# The density of BeSe (NiAs type) as a function of pressure: locating the target

For BeSe (NiAs type), we are looking for the pressure that gives a density of 5.028 g/cm³ within 0.020 g/cm³. Each run is an r2SCAN calculation in the unnamed plane-wave code. We can carry out the calculations at 0, 2, 4, 6 and 8 GPa, and at no other settings.

Starting from 0 GPa, we get 4.923 g/cm³. So far the result is too low. Since pressure raises the density, we moved to 2 GPa next, and that gave 5.026 g/cm³. With that inside the tolerance, we can stop. The search used two runs altogether.